For Zn2Al3GaO8 (Cm), the volume per atom is to be brought to 10.633 Å³, within 0.020 Å³, by varying the biaxial strain in the (100) plane. Calculations with SevenNet-0 in SevenNet supply the values. The accessible settings are limited to 0, +0.8, +1.6 and +2.4 %.

Run one is made at 0 % and gives 10.306 Å³.

It is established that stretching a crystal usually gives it more volume. With the value so far too low, the search continues at +1.6 %. The result is 10.523 Å³.

A linear estimate from the last two results puts the target near +2.41 %. The closest setting available, +2.4 %, gives 10.627 Å³.

This meets the tolerance. The search is complete.